### Tuning the volume per atom of Co2RuSi6 (P-3m1) by biaxial strain in the (11-20) plane

The question is at which biaxial strain in the (11-20) plane the volume per atom of Co2RuSi6 (P-3m1) reaches 13.171 Å³, within 0.020 Å³. Calculations with LDA in the unnamed code answer it. Runs are available only at the following settings: -1, 0, +1 and +2 %.

The search starts at 0 %. The value there is 12.955 Å³.

The value so far is too low. It is known that stretching a crystal usually gives it more volume. The next setting is chosen on the side this points to. That setting is +2 %. It gives 13.185 Å³.

The result matches the target of 13.171 Å³ within the tolerance. The search stops after two runs.